## Screening crystals that contain yttrium by maximum zone-centre phonon frequency without LO shift

Search over 14 crystals that contain yttrium for a maximum zone-centre phonon frequency without LO shift of 210 cm⁻¹, within 20 cm⁻¹. One SevenNet-0 calculation per candidate, run in SevenNet.

From earlier calculations, the volume per atom of each candidate is known:

| candidate | volume per atom (Å³) |
|---|---|
| YScInN3 (I4mm) | 13.2 |
| YSc2N3 (C2/m) | 12.7 |
| YN (rock salt) | 14.9 |
| Ce2YScO6 (P3m1) | 14.1 |
| YTiO3 (R-3c) | 11.8 |
| YVRu2 (P4/mmm) | 16.5 |
| La2LuYO6 (P3m1) | 14.9 |
| YTaO4 (I4_1md) | 13.6 |
| YTiCoNi (Pmc2_1) | 16.8 |
| Na2YS2F (Cmmm) | 21.9 |
| YScN2 (C2/m) | 13.2 |
| Y2SiGeO7 (Cm) | 14.0 |
| Y3Ga2Ir2Sb2 (C2/m) | 21.4 |
| YZrPt2 (Amm2) | 20.9 |

The choice of candidates follows a trend seen earlier for crystals that contain yttrium. Those with a larger volume per atom mostly have a lower maximum zone-centre phonon frequency without LO shift. The first candidate is Ce2YScO6. Its maximum zone-centre phonon frequency without LO shift comes out as 445 cm⁻¹. Above target. Next is YTiCoNi, with a larger volume per atom of 16.8 Å³: 236 cm⁻¹. To bring the value down, Y3Ga2Ir2Sb2 is chosen for its larger volume per atom (21.4 Å³). Result: 207 cm⁻¹. The result is close enough to 210 cm⁻¹, and the search ends with this crystal.